Here I determine, with RPBE calculations in GPAW 26.7.0, the strain along a shortest lattice vector under uniaxial stress at which GeSb2Te4 (single layer) has an electron affinity of 3.77 eV within 0.01 eV. The crystal structures had been relaxed with PBE before these calculations. The available settings are -1, 0, +1 and +2 %, and I have no runs between them.

The first run, at 0 %, gives 3.81 eV.

As the value is too high and one run leaves the direction open, my second run is at +2 %, with 3.91 eV.

A straight line through the last two runs reaches the target at about −0.8 %. The nearest available setting is −1 %, which gives 3.77 eV.

This is within the tolerance, so I stopped after three runs.